A target volume per atom of 11.358 Å³, with a tolerance of 0.020 Å³, is set for ZrO2 (P4_2/nmc). The required biaxial strain in the (001) plane is located by calculations with MACE-MPA-0 in MACE. Runs are possible only at the following settings: -2.4, -1.6, -0.8 and 0 %.

The search is started at 0 %, where 11.762 Å³ is obtained.
Because stretching a crystal usually gives it more volume, and the value so far is too high, the search was moved to -0.8 %. A value of 11.620 Å³ was found.
By linear estimate, the target should be reached at about -2.28 %. The next run is therefore made at -2.4 %, which gives 11.356 Å³.
The target of 11.358 Å³ is thereby met within the tolerance. No further runs are needed.